At which biaxial strain in the (001) plane does the density of AlB2PN2 (I-4m2) come to 3.20 g/cm³, within 0.01 g/cm³? This is determined from PBE calculations carried out in VASP. Runs can be performed at -2.4, -1.2, 0, +1.2 and +2.4 % and at no other settings.

The first run, at 0 %, gives 3.15 g/cm³. The current value is too low. It is known that stretching a crystal usually lowers its density. The search therefore moves to −2.4 %, which yields 3.25 g/cm³. A linear estimate from the last two runs gives about −1.2 %. Since −1.2 % is the nearest available setting, it is used next, yielding 3.20 g/cm³. The target, 3.20 g/cm³, is thus reached within the tolerance after three runs.